### Biaxial strain in the (001) plane as a control on the volume per atom of Na3FeO4 (Pmn2_1)

This search targets a volume per atom of 11.82 Å³, within 0.02 Å³, for Na3FeO4 (Pmn2_1). The variable is the biaxial strain in the (001) plane, and LDA calculations in Quantum ESPRESSO supply each value. We restrict the runs to -0.8, 0, +0.8 and +1.6 %, and no intermediate settings are computed.

We begin at 0 % and obtain 11.86 Å³. The current result is too high, and stretching a crystal usually gives it more volume. The next run therefore uses -0.8 % and yields 11.76 Å³. The neighbouring settings -0.8 % and 0 % give results on either side of 11.82 Å³, but neither falls within the tolerance. The closer of the two is 0 %, with 11.86 Å³. A straight line between the two results reaches the target at about -0.32 %.